Target mean nearest-neighbour distance of Y2AlInN4 (P3m1): scan over biaxial strain in the (0001) plane

Calculations with PBEsol in VASP were run for Y2AlInN4 (P3m1) to find the biaxial strain in the (0001) plane giving a mean nearest-neighbour distance of 2.0784 Å, within 0.0005 Å. Calculations were possible only at -1, -0.5, 0, +0.5 and +1 %, so the search was restricted to these settings.

We started at 0 %, which gave 2.0839 Å. The value at that point was too high. Since stretching a crystal usually moves its atoms apart, the next run used −1 %, which gave 2.0787 Å. This met the requirement, and no further runs were made.